### Searching films with (11-20) faces for a given electron affinity

Which of 11 films with (11-20) faces has an electron affinity of 2.77 eV? A deviation of up to 0.07 eV is accepted. The electron affinity is computed with PBE in GPAW, for one crystal after another. PBEsol was used for an earlier relaxation of the crystal structures. The table below gives the known band gap of each candidate. The values are taken from earlier calculations.

```
candidate,crystal structure,film,band gap (eV)
Ag2IBr(11-20),R3m,8.9 Å,1.763
GaInAs2(11-20),P3m1,8.3 Å,1.270
AlInCO(11-20),P3m1,3.4 Å,0.507
AlN(11-20),wurtzite,9.3 Å,3.044
Si2GeC(11-20),P3m1,3.4 Å,0.000
GeTe(11-20),R3m,8.3 Å,0.660
Al3Ga2B5N10(11-20),–,"7 Å, Ga at the surface",2.024
KTlBr2(11-20),P-3m1,4.5 Å,3.401
GaInP2(11-20),R3m,8.0 Å,1.345
GaIn2N3(11-20),P3m1,3.4 Å,1.365
Hg2TeS(11-20),P3m1,8.8 Å,0.921
```

Among films with (11-20) faces, a larger band gap mostly goes with a smaller electron affinity. The search uses this to choose the next candidate.

The search begins with Hg2TeS(11-20), which gives an electron affinity of 4.32 eV.

The value is too high. AlN(11-20) is calculated next, because its band gap of 3.044 eV is larger. The result is 2.80 eV.

The target of 2.77 eV is met by this crystal. The search stops after two runs.